Calculations with LDA in CP2K are run on 10 crystals that contain aluminium in turn. The aim is an effective hole mass of 0.20 mₑ. The tolerance is 0.02 mₑ. Earlier calculations give the band gap for every candidate. They are listed below.

| candidate | band gap (eV) |
|---|---|
| AlGaAg2Se4 (I-4) | 0.568 |
| AlGa4P5 (I-4m2) | 1.414 |
| YAlGa2P4 (Pm) | 0.812 |
| Zn2AlAgS4 (I-42m) | 1.790 |
| MgAlGa3CdSe8 (R3m) | 0.482 |
| Al3Ga2In3As8 (Pm) | 0.556 |
| AlB5N6 (P-62m) | 3.720 |
| Al4AsP3 (Pm) | 0.375 |
| GaAlN2 (P-4m2) | 3.034 |
| ScAlGaInN4 (Cm) | 1.802 |

Among crystals that contain aluminium, a larger band gap mostly goes with a larger effective hole mass. The search uses this to choose the next candidate.

The search starts with GaAlN2. The result is 0.53 mₑ.

The result lies above the target. The search moves to a smaller band gap. The next candidate is Zn2AlAgS4, with 1.790 eV. It yields 0.50 mₑ.

The value exceeds the target. A crystal with a smaller band gap is chosen next: MgAlGa3CdSe8, at 0.482 eV. It gives 0.62 mₑ.

The rule of thumb fails for MgAlGa3CdSe8, whose result moved away from the target. This shows that the band gap does not explain everything. The search proceeds. Since the value is too high, the next crystal needs a smaller band gap. Al4AsP3 has a band gap of 0.375 eV. Its calculated value is 0.21 mₑ.

This is the crystal the search was looking for. It was found after four runs.